A search of crystals of space group P-4m2 for a given Fermi velocity

We seek, among 14 crystals of space group P-4m2, a crystal whose Fermi velocity is 5.5 ×10⁵ m/s to within 0.2 ×10⁵ m/s. Each candidate is calculated in turn using PBE in FLEUR MaX-R8.1. All structures had been relaxed with PBEsol before these calculations were made. Known values of the mean atomic mass for the candidates are as follows.

| candidate | mean atomic mass (u) |
|---|---|
| TlNiSb2 | 126.6 |
| NbSiC2 | 36.3 |
| CdCoO2 | 50.8 |
| TaNbC2 | 74.5 |
| WSiC2 | 59.0 |
| ZnCuO2 | 40.2 |
| Al2AsN | 35.7 |
| WSiGe2 | 89.3 |
| Si2GeC | 35.2 |
| GaInBi2 | 150.6 |
| SiPb3 | 162.4 |
| TiTaC2 | 63.2 |
| FeCoN2 | 35.7 |
| Ni2HN | 33.1 |

The choice is guided by a trend seen in earlier results for crystals of space group P-4m2: a higher mean atomic mass mostly comes with a higher Fermi velocity. We begin with TaNbC2 and obtain 6.1 ×10⁵ m/s. This result is too high. A crystal with a lower mean atomic mass is tried next. That is WSiC2, with a mean atomic mass of 59.0 u. It gives 4.0 ×10⁵ m/s. Drawing a straight line through the last two points gives a target mean atomic mass of about 70.1 u. The candidate closest to this is TiTaC2, with 63.2 u. It yields 5.5 ×10⁵ m/s. This is the required crystal. The search took three runs.